### Finding the pressure at which BaNaTiBiO6 (F-43m) reaches a target mean nearest-neighbour distance

I looked for the pressure that brings the mean nearest-neighbour distance of BaNaTiBiO6 (F-43m) to 2.1071 Å, within 0.0020 Å, using r2SCAN in the unnamed plane-wave code and trying one setting after another. The settings open to us are 0, 3, 6 and 12 GPa, and no other values can be run.

My starting point was 0 GPa, and the result there was 2.1542 Å.

Since the value was too high and pressure usually brings the atoms closer together, the sensible next step was 3 GPa. It gave 2.1410 Å.

A straight line through the last two runs reaches the target at about 10.7 GPa, and the nearest setting available is 12 GPa, which gave 2.1071 Å.

Since this lies within the tolerance, the search was complete after three runs.